# Screening of crystals that contain lead for a chosen minimum direct gap

The task was to identify, among 16 crystals that contain lead, a crystal with a minimum direct gap of 1.29 eV ± 0.10 eV. I calculated candidates one by one using r2SCAN+rVV10 in the unnamed plane-wave code. The table below lists the mean atomic mass of each candidate, which was already known.

```
candidate           mean atomic mass (u)
PbSe (rock salt)                     143
ScPbPBr2 (P-6m2)                      89
SiPbP2 (R3m)                          74
TaAlPb2O6 (Amm2)                      72
ZnPb2Br6 (I4/mmm)                    107
PbZrO3 (Imma)                         69
CaZr2PbO6 (P4/mmm)                    53
SnPb2Se3 (P-3m1)                     128
SnPbF4 (P4/nmm)                       67
SiSnPb2P4 (I-4)                       86
HfTiPb2O6 (P4/mmm)                    74
YPbPI2 (P-6m2)                       116
PbAs2Te2S2 (R-3m)                     97
Ba2TiPbO6 (P4mm)                      63
GaPb2SbO6 (P4/mmm)                    70
PbSe (Cmcm)                          143
```

Earlier results for crystals that contain lead show that those with a higher mean atomic mass mostly have a smaller minimum direct gap. I use this to guide the choice.

I began with SnPb2Se3, whose minimum direct gap I calculated as 0.17 eV.

Since the value falls short of the target, I took PbAs2Te2S2, whose mean atomic mass is lower at 97 u. The result was 0.65 eV.

From a straight line through the last two results, the target lies at a mean atomic mass of about 56 u. The run for CaZr2PbO6, the nearest remaining candidate at 53 u, gave 3.37 eV.

Linear estimate: mean atomic mass of about 87 u. Nearest remaining candidate: SiSnPb2P4, 86 u. Result: 0.56 eV.

To bring the value up, I picked SnPbF4, with a lower mean atomic mass (67 u), and got 3.79 eV.

To bring the value down, I picked SiPbP2, with a higher mean atomic mass (74 u), and got 1.30 eV.

This is the crystal the search was meant to find, and no further candidates need checking.